For ZnO (wurtzite), we look for the thickness of a film with (10-10) faces that gives a mean nearest-neighbour distance of 1.8715 Å, accepting a deviation of 0.0030 Å. The runs are done with UPET at the PET-MAD-S 1.6 level. In this protocol, the allowed settings are fixed to 5.7, 8.5, 11.4 and 14.2 Å. Intermediate settings cannot be run.

We start at 11.4 Å and obtain 1.9145 Å. The value is above the target. A single run does not show the direction, so we try 5.7 Å next and obtain 1.8709 Å. Since this value is within the tolerance, we stop here, after two runs.